Which strain along [0001] under uniaxial stress gives LuZnAgP2 (P3m1) a volume per atom of 18.011 Å³, within 0.010 Å³? Runs with PBEsol in VASP settle it. The search is limited to -1, 0, +1 and +2 %, as runs at other settings are not possible.

A run at 0 % yields 18.103 Å³. -1 % comes next, because stretching a crystal usually gives it more volume and the value so far is too high. It gives 18.016 Å³. This is within the tolerance of the target, so the search ends.